I searched 10 crystals of space group Cmcm for a static permittivity of 4.5, with a tolerance of 0.6, calculating one candidate at a time with r2SCAN in the unnamed plane-wave code.

From earlier calculations I already had the minimum direct gap of each candidate:

```
candidate  minimum direct gap (eV)
Ba2SrO3                      3.120
AgBF4                        3.787
C                            3.769
MgSiO3                       6.022
BaMgSO                       3.122
SrO2                         3.352
NaBF4                        9.383
RbBF4                        8.472
BaZnSO                       2.973
MgGeO3                       3.690
```

For crystals of space group Cmcm, earlier results show that those with a larger minimum direct gap mostly have a lower static permittivity, so I used that to guide the choice. The first candidate is BaMgSO, and its static permittivity comes out as 17.6. Since the value is too high, the next choice is MgSiO3, whose minimum direct gap is larger at 6.022 eV. The result is 14.0. With the value too high, the next candidate is NaBF4, with a larger minimum direct gap (9.383 eV). It yields 4.1. So this is the crystal I was looking for.